Selecting a crystal by band gap from crystals of four elements

Which of 11 crystals of four elements comes to a band gap of 2.405 eV, within 0.100 eV? Calculations with r2SCAN in VASP 6.6.1, made one candidate at a time, answer this. The structures used here had previously been relaxed with PBEsol.

For all candidates the mean atomic mass is known beforehand, as shown here.

| candidate | mean atomic mass (u) |
|---|---|
| MnCo2Ni2Pt3 (P4mm) | 109.4 |
| K2NbBiO6 (Fm-3m) | 47.6 |
| Hf2TiSnO8 (Immm) | 54.3 |
| YGaInN3 (C2/m) | 52.6 |
| SrCaHf2O6 (Fm-3m) | 58.1 |
| InAg9AuGe (Pm) | 112.9 |
| Si6Ge7Pb2C (P3m1) | 69.0 |
| BaSrTi2O6 (Pm) | 41.7 |
| TiSnPb2O6 (Fm-3m) | 67.7 |
| Al5InSb4As2 (Cm) | 73.9 |
| TiTaCN (R3m) | 63.7 |

For crystals of four elements, earlier results indicate that the band gap is mostly smaller where the mean atomic mass is higher. I chose the candidates accordingly. I began with MnCo2Ni2Pt3, which gave 0.000 eV. With the result too low, a lower mean atomic mass was called for, and Al5InSb4As2 (73.9 u) came next, giving 0.899 eV. As the result was below the target, the next candidate needed a lower mean atomic mass. YGaInN3, with 52.6 u, gave 1.071 eV. This is too low, so I turned to a crystal with a lower mean atomic mass: BaSrTi2O6, whose mean atomic mass is 41.7 u. It gave 2.428 eV. This crystal is the one that was sought, and the search ended after four runs.